## The strain along [110] under uniaxial stress at which Ta3Mo3N4 (P4mm) attains a prescribed density

At which strain along [110] under uniaxial stress does the density of Ta3Mo3N4 (P4mm) come to 12.72 g/cm³, within a tolerance of 0.01 g/cm³? Calculations with r2SCAN, carried out in the unnamed code, are used to answer this. Runs were possible at -0.5, 0, +0.5 and +1 % only, and the discussion below is confined to these settings.

Beginning at +1 %, the first run returns 12.65 g/cm³.

At 0 %, the calculation gives 12.72 g/cm³. This setting was selected because the preceding value was too low and because stretching a crystal usually lowers its density.

The deviation from the target is within the tolerance. The search is accordingly complete after two runs.